We want the strain along [001] under uniaxial stress at which BC2N (P222_1) has a minimum direct gap of 3.519 eV. A deviation of up to 0.008 eV is acceptable. The calculations use HSE06@PBE in GPAW 26.7.0. The geometries used here come from an earlier relaxation with PBEsol. Runs are possible only at the settings -1, 0, +1 and +2 %.

We begin at 0 %. The result is 3.392 eV. This is too low. One run alone does not tell us which way to go, so we try +1 %. It gives 3.494 eV.

The direction is correct. The step was too small, so we try +2 %. This gives 3.515 eV. That is close enough to 3.519 eV. No further run is needed.